This workflow searches 11 crystals that contain iron for one whose net spin moment per atom equals 1.83 μB to within 0.05 μB, calculating candidates one after another with vdW-DF in SIESTA. A prior relaxation with PBE provided the crystal structures on which these calculations are based. For each candidate, the density of states near the Fermi level is known from previous calculations. The values are as follows.

```
candidate   structure  DOS within 0.2 eV of the Fermi level (states/eV per atom)
Fe2CoNiB4          Pm                                                      0.492
FePd             R-3m                                                      0.905
FeCuP           P-62m                                                      0.519
TaFeSe4          Cmmm                                                      0.775
Fe2CoPd         P-6m2                                                      1.249
FeCoPt           I4mm                                                      0.867
FePd3          I4/mmm                                                      0.683
FeCoNi           P2/m                                                      0.823
FePd3      Cu3Au type                                                      0.842
FeNi           P4/nmm                                                      0.864
FeNi2Pt          P4mm                                                      1.169
```

The choice is guided by earlier results for crystals that contain iron, where the net spin moment per atom is mostly larger when the density of states near the Fermi level is higher. The first calculation, for FeCoPt, yields 1.62 μB. This is too low, so the next candidate should have a higher density of states near the Fermi level. The choice is FePd, whose density of states near the Fermi level is 0.905 states/eV per atom, and it gives 1.61 μB. Contrary to the rule of thumb, FePd lands further from the target, so the density of states near the Fermi level cannot be the only factor. The search goes on. With the last result too low, FeNi2Pt is chosen next for its higher density of states near the Fermi level of 1.169 states/eV per atom. Its calculation gives 1.08 μB. The result for FeNi2Pt moved away from the target, against the rule of thumb, which shows that density of states near the Fermi level is not all that matters. The search continues. Since the result lies below the target, a crystal with a higher density of states near the Fermi level is taken next: Fe2CoPd, at 1.249 states/eV per atom, which gives 1.83 μB. This crystal is therefore the one the search was looking for, and the search ends after four runs.